The target was an effective electron mass of 1.49 mₑ, within 0.03 mₑ, and the candidates were 9 crystals that contain tantalum. I calculated them one at a time with RPBE in SIESTA 5.4.2. The geometries came from an earlier relaxation with PBEsol.

Values of band gap for all candidates were available from earlier calculations, as follows:

```
candidate   structure  band gap (eV)
Ta2Zn2O7        Fd-3m            2.1
NaLiTaNbO6         R3            3.2
LuYTa2O8           C2            4.1
LaMg2TaO6         R-3            4.4
LaYTa2O8           C2            4.1
Li2TaSbO6          R3            3.1
Na2TaNbO6          R3            2.6
TaNbAl2S8          C2            1.5
TaV2SbO10          P4            1.5
```

For crystals that contain tantalum, a larger band gap had mostly gone with a larger effective electron mass in earlier results. I chose candidates with that in mind.

The first candidate was LaMg2TaO6, and its effective electron mass came out as 1.56 mₑ. The result was above the target, so the next candidate needed a smaller band gap. I chose LuYTa2O8 (4.1 eV), which gave 1.48 mₑ. That matched the target of 1.49 mₑ within the tolerance, which made this crystal the answer.